The task is to find, among 13 crystals that contain iridium, one with a volume per atom of 14.5 Å³ to within 0.2 Å³. Candidates are calculated one by one with LDA in VASP 6.6.1. The known mean atomic masses of the candidates are as follows.

```
candidate    structure  mean atomic mass (u)
Mn2CoIrSi2      Pmc2_1                    70
Cu11Ag3Ir2        P3m1                    88
Ir3Ru2Si10      I4/mmm                    71
Ir3Ru7           P-6m2                   128
AlCoCuIr          P3m1                    85
ZrAlIr4          F-43m                   148
Au2PtIr          P-6m2                   195
Mn3AuIrMo3          Pm                   105
TaCoIrRu          Pmmm                   133
ZrTiIrMo         F-43m                   107
IrSe2           rutile                   117
LiGa2Ir        Heusler                    85
NbIr3       Cu3Au type                   167
```

The choice is guided by earlier results for crystals that contain iridium, in which a higher mean atomic mass is mostly accompanied by a larger volume per atom.

1. The first candidate is AlCoCuIr, with a volume per atom of 12.2 Å³.
2. With the result below the target, Ir3Ru7 follows, having a mean atomic mass of 128 u, which is higher. Its result is 13.4 Å³.
3. A straight line through the last two results puts the target at a mean atomic mass of about 167 u. Of the candidates left, NbIr3 comes nearest (167 u), and it gives 14.6 Å³.

The result falls within the tolerance of the target, so this is the crystal being sought.